At which strain along [010] under uniaxial stress does the density of HfGe3O8 (Immm) reach 6.876 g/cm³, within 0.007 g/cm³? This is determined by calculations with PBE in CP2K. No settings other than -1.5, -0.75, 0, +0.75 and +1.5 % were considered in the calculations.

First, a run at 0 % is performed, giving 6.803 g/cm³. The next run used -1.5 %, which gave 6.872 g/cm³. This setting was chosen on the side indicated by physics, since stretching a crystal usually lowers its density and the preceding value was too low. The target 6.876 g/cm³ is thereby reached within the tolerance, and no further runs were made.